The target is a mean nearest-neighbour distance of 2.7931 Å for Ti7V (P-6m2), with a tolerance of 0.0020 Å. The biaxial strain in the (0001) plane is varied, and each setting is calculated with MACE-MPA-0 in MACE. Only the values -1, 0, +1 and +2 % can be sampled in the calculations.

The search begins at 0 %, which gives 2.8056 Å. Too high so far. To find the direction, a second run is made at +2 %, giving 2.7846 Å. A linear estimate from the last two runs puts the target near +1.2 %. The closest setting is +1 %. It gives 2.7943 Å. This result lies close enough to the target of 2.7931 Å. The search stops after three runs.

The following table gives all runs above, in the sequence in which they were made.

```
strain (%)	mean nearest-neighbour distance (Å)
0	2.8056
2	2.7846
1	2.7943
```